One candidate at a time, the density of states near the Fermi level of 8 crystals of three elements is calculated with N12-SX in VASP 6.6.1 until one comes to 0.64 states/eV per atom, within 0.02 states/eV per atom. The structures used here come from an earlier relaxation with r2SCAN. The table below lists the mean atomic mass already known for each candidate.

```
candidate	structure	mean atomic mass (u)
Zr2TiIn	P4/mmm	86.3
Zr2TiZn	P4/mmm	73.9
TiMoC2	R-3m	42.0
Ti2TaSi6	C222	49.5
MgZr2Ti	P4/mmm	63.7
Zr2TiAl	P4/mmm	64.3
Ti2WSi6	C222	49.8
InAu3Sb2	I4/mmm	158.2
```

Earlier results for crystals of three elements show that those with a higher mean atomic mass mostly have a higher density of states near the Fermi level. This guides the choice.

For Ti2TaSi6, the first candidate, the density of states near the Fermi level comes out as 0.22 states/eV per atom.

Too low. The next choice is Zr2TiIn, whose mean atomic mass is higher at 86.3 u. It yields 0.64 states/eV per atom.

This crystal meets the criterion, so no further candidates are checked.